**Films that contain tungsten: picking a crystal by its density of states near the Fermi level**

We search 13 films that contain tungsten for a density of states near the Fermi level of 0.912 states/eV per atom within 0.020 states/eV per atom, computing one candidate at a time with r2SCAN in VASP.

Previous calculations supply the mean nearest-neighbour distance of all candidates, listed below.

| candidate | crystal structure | film | mean nearest-neighbour distance (Å) |
|---|---|---|---|
| W6Mo(100) | C2/m | 9.0 Å | 2.60 |
| WSiC2(11-20) | R3m | 4.6 Å | 1.87 |
| NbW(010) | Cmme | 6.8 Å | 2.74 |
| WMo2(0001) | CdI2 type | 5.4 Å | 2.53 |
| RuWO4(100) | Cmmm | 6.8 Å | 1.90 |
| HfWC(11-20) | P3m1 | 4.6 Å | 2.10 |
| WMo(110) | CsCl type | 8.9 Å | 2.67 |
| AgW3(010) | Immm | 6.6 Å | 2.69 |
| AuW(110) | CsCl type | 18.1 Å | 2.75 |
| WMoN2(11-20) | P-6m2 | 8.5 Å | 2.11 |
| WN(11-20) | WC type | 7.1 Å | 2.14 |
| TaW3Si8(001) | C2/m | 7.9 Å | 2.53 |
| WMo5(100) | C2/m | 3.8 Å | 2.45 |

We pick candidates with a simple rule that holds for films that contain tungsten: a larger mean nearest-neighbour distance usually comes with a higher density of states near the Fermi level.

You start with WMo(110), which gives 0.769 states/eV per atom. Since the value falls short of the target, AuW(110) comes next, with a larger mean nearest-neighbour distance of 2.75 Å. It gives 0.978 states/eV per atom. Joining the last two results by a straight line, you expect the target at a mean nearest-neighbour distance of about 2.72 Å. You pick NbW(010), at 2.74 Å, and get 0.922 states/eV per atom. NbW(010) yields 0.922 states/eV per atom and meets the target. This takes three runs in total.